Search among crystals that contain indium for a target band gap

The band gap of 10 crystals that contain indium is calculated one by one with r2SCAN+D3(BJ) in GPAW 26.7.0 until one comes to 0.580 eV within 0.030 eV. Structures used here come from an earlier relaxation with PBE. Candidates listed with their known mean atomic mass:

```json
[
  {"candidate": "InCuO2 (P6_3/mmc)", "mean atomic mass (u)": 52.59},
  {"candidate": "GaInN2 (P-4m2)", "mean atomic mass (u)": 53.14},
  {"candidate": "AlGaIn2Se6 (P-6m2)", "mean atomic mass (u)": 80.02},
  {"candidate": "KIn4 (I4/mmm)", "mean atomic mass (u)": 99.68},
  {"candidate": "AlInCu2O4 (P-3m1)", "mean atomic mass (u)": 41.61},
  {"candidate": "GaIn2AsP2 (Imm2)", "mean atomic mass (u)": 72.71},
  {"candidate": "AlIn3O6 (Cm)", "mean atomic mass (u)": 46.74},
  {"candidate": "Al4GaInSb6 (P3m1)", "mean atomic mass (u)": 85.25},
  {"candidate": "InN (wurtzite)", "mean atomic mass (u)": 64.41},
  {"candidate": "GaIn5Sb6 (P3m1)", "mean atomic mass (u)": 114.53}
]
```

Earlier results for crystals that contain indium show that those with a higher mean atomic mass mostly have a smaller band gap. This trend guides the choice of candidates, and it applies only to crystals that contain indium.

First candidate: Al4GaInSb6, giving 0.493 eV. The result falls short of the target. Next is AlGaIn2Se6, whose mean atomic mass is lower at 80.02 u, and it gives 0.000 eV. With AlGaIn2Se6, the result moved the wrong way despite its mean atomic mass. Other factors play a part, and the search goes on. The next candidate, GaInN2, has a lower mean atomic mass of 53.14 u and gives 0.568 eV. The value lies within the tolerance, so this crystal is the answer to the search.